Which of 10 crystals that contain zinc has a Debye temperature of 614 K, within 10 K? We calculate the Debye temperature one candidate at a time with rigid-ion Morse in LAMMPS 22 Jul 2025.

Below is the volume per atom of each candidate, as found in earlier calculations.

```
candidate           volume per atom (Å³)
ZrZnO3 (R3c)                      11.540
SrZnSi2O6 (C2/c)                  11.713
CaZn2O3 (I4/mmm)                  10.971
ZnSnO3 (R32)                      11.144
Mg2Zn3O5 (Cm)                     11.838
MgZnSn2O6 (Pmc2_1)                11.019
Mg2ZnSiO5 (Cmme)                  10.599
MgZn2SiO5 (P4/nmm)                10.495
CaZn3O4 (P-43m)                   13.121
Mg4Zn3O7 (R3m)                     9.321
```

Earlier results for crystals that contain zinc show that those with a larger volume per atom mostly have a lower Debye temperature, which helps choose where to look next.

First up is ZnSnO3, with a Debye temperature of 492 K.

Below the target. MgZn2SiO5 has a smaller volume per atom, 10.495 Å³, and gives 609 K.

With that, the crystal we were after is found, after two runs.